Using r2SCAN in GPAW, we look for the thickness of a film with (111) faces that brings the ionisation energy of Mg2Ge (antifluorite) to 3.582 eV, with a tolerance of 0.010 eV. The available settings are limited to 3.7, 7.3, 11 and 14.7 Å.

We start at 11 Å and get 3.344 eV. Too low so far. To see which way the value moves, we make a second run at 14.7 Å, which gives 3.309 eV. That moved away from the target. The next run is on the other side, at 3.7 Å, and gives 3.583 eV. That is within the tolerance, so the search ends here.